Calculations with CP2K at the PBE+D3 level were carried out candidate by candidate to find which of 10 crystals that contain oxygen has an elastic constant C12 of 24.66 GPa within 4.00 GPa.

The following table collects the volumes per atom of the candidates, which are known from earlier calculations.

\begin{tabular}{lr}
\hline
candidate & volume per atom (Å³) \\
\hline
LuBiO3 (P3m1) & 14.411 \\
Ba2O3 (I4\_1md) & 19.648 \\
SrO (rock salt) & 17.247 \\
CdO (rock salt) & 13.579 \\
LaLuO3 (P3m1) & 14.659 \\
ZnO (wurtzite) & 12.313 \\
Ca3PbO (Pm-3m) & 22.640 \\
CaO (rock salt) & 13.819 \\
BaCa3O (Pm-3m) & 29.921 \\
BaO (rock salt) & 21.537 \\
\hline
\end{tabular}

The choice among the candidates is guided by earlier results for crystals that contain oxygen, in which a larger volume per atom mostly came with a lower elastic constant C12.

The search starts with CdO, which yields an elastic constant C12 of 95.35 GPa.

The value lies above the target, and the next candidate, BaO, has a larger volume per atom of 21.537 Å³. It yields 42.92 GPa.

On a linear estimate, the target should be met at a volume per atom near 24.309 Å³. Ca3PbO, with a volume per atom of 22.640 Å³, is the nearest of the remaining crystals and gives 26.25 GPa.

This matches the target of 24.66 GPa within the tolerance, so this crystal is the one in question.